**Worked exercise: screening crystals with the fluorite structure for a given maximum zone-centre phonon frequency without LO shift**

We searched among 13 crystals with the fluorite structure for one with a maximum zone-centre phonon frequency without LO shift of 1340.76 cm⁻¹, within 50.00 cm⁻¹, calculating the maximum zone-centre phonon frequency without LO shift of one candidate at a time with MACE-MPA-0 in MACE 0.3.16.

Before the search, we gathered the volume per atom of each candidate from earlier calculations:

| candidate | volume per atom (Å³) |
|---|---|
| RuSi2 | 15.3 |
| HfO2 | 10.9 |
| CoMo2 | 15.5 |
| NiW2 | 15.8 |
| LaH2 | 14.8 |
| NbH2 | 7.9 |
| NiCu2 | 14.1 |
| ZrS2 | 20.5 |
| TiCl2 | 19.9 |
| TiF2 | 11.7 |
| VH2 | 6.2 |
| NiMo2 | 15.7 |
| TiSi2 | 16.6 |

Among crystals with the fluorite structure, earlier results showed that the maximum zone-centre phonon frequency without LO shift was mostly lower where the volume per atom was larger. The search followed this trend.

The search started with TiCl2. Its maximum zone-centre phonon frequency without LO shift was 241.04 cm⁻¹.

The last value fell short of the target, so HfO2, with its smaller volume per atom of 10.9 Å³, was calculated next, giving 574.97 cm⁻¹.

Since the value was below the target, the search moved to a smaller volume per atom with VH2, at 6.2 Å³, which gave 1332.24 cm⁻¹.

This crystal met the target within the tolerance, and the search ended after three runs.